Setting strain along [11-20] under uniaxial stress so that GaInSeS (R3m) has the wanted density

Which strain along [11-20] under uniaxial stress gives GaInSeS (R3m) a density of 4.73 g/cm³, within 0.01 g/cm³? Each run is a MACE-MPA-0+D3(BJ) calculation in MACE. Only the settings -3, -1.5, 0, +1.5 and +3 % are open for runs.

Starting at 0 %, the result is 4.69 g/cm³.

So far the result is too low. Because stretching a crystal usually lowers its density, the search moves to -1.5 %. The result there is 4.73 g/cm³.

This meets the target within the tolerance, and no further runs are needed.